Which of 13 crystals of space group Imm2 has a bulk modulus of 28.6 GPa, within 6.0 GPa? Candidates are calculated one at a time, using SevenNet-l3i5 in SevenNet 0.13.0. Each candidate has a mean nearest-neighbour distance from earlier calculations. These are listed below.

```
candidate,mean nearest-neighbour distance (Å)
AlB2N3,1.63
Si2Ge3Sn,2.46
SrCaHf2O6,2.15
Al5Sb2As2P,2.50
CdHg4Se5,2.71
Nb6AsP5,2.56
CoCu3Ag,2.51
Zn3Sn2O5,2.05
AlGa2Sb3,2.68
In5Ni6Pd,2.57
AlIn2P2N,2.28
SiGeSnPbO8,1.88
Mg3Se2S,2.51
```

For crystals of space group Imm2, mean nearest-neighbour distance and bulk modulus tend to move in opposite directions. Earlier results show a larger mean nearest-neighbour distance mostly paired with a lower bulk modulus. This steers the choice.

1. The search starts with Zn3Sn2O5. The result is 72.5 GPa.
2. The result exceeds the target. So the search moves to a larger mean nearest-neighbour distance, picking AlIn2P2N (2.28 Å). The result is 82.5 GPa.
3. The rule of thumb fails for AlIn2P2N. The result moved away from the target. The mean nearest-neighbour distance is only a partial guide. A crystal with a larger mean nearest-neighbour distance is required, as the last value is too high. CoCu3Ag, whose mean nearest-neighbour distance is 2.51 Å, yields 127.8 GPa.
4. Against expectation, CoCu3Ag moved the result away from the target. The mean nearest-neighbour distance does not explain everything. Being too high, the result points towards a larger mean nearest-neighbour distance. The choice falls on AlGa2Sb3 (2.68 Å), which gives 32.0 GPa.

The result matches 28.6 GPa. This crystal is the answer.